The aim is to identify, among 9 crystals that contain lithium, a crystal with a transverse speed of sound of 2.3 km/s within 0.1 km/s, calculating the transverse speed of sound of one candidate after another with SevenNet-l3i5 in SevenNet. The mean atomic mass of every candidate is already known and is listed below.

\begin{tabular}{lrr}
\hline
candidate & structure & mean atomic mass (u) \\
\hline
CsLiCrO4 & F-43m & 36.5 \\
LiBiO2 & R-3m & 62.0 \\
Li2NbBiO6 & R-3 & 41.2 \\
CaLiAlCu & F-43m & 34.4 \\
NaLiY2S4 & Cm & 42.0 \\
CsLiWO4 & F-43m & 55.4 \\
CsLiMoO4 & F-43m & 42.8 \\
LiInTe2 & R-3m & 94.2 \\
KLiTa2O6 & R3 & 50.4 \\
\hline
\end{tabular}

Earlier results for crystals that contain lithium point to a tendency for the transverse speed of sound to be lower when the mean atomic mass is higher, and the search makes use of this.

The calculation for CsLiCrO4, the first candidate, yields a transverse speed of sound of 1.8 km/s. As the result is too low, the search moves to a lower mean atomic mass and takes CaLiAlCu (34.4 u), which comes out at 2.3 km/s. This meets the target of 2.3 km/s within the tolerance, so this crystal is the match, after two runs.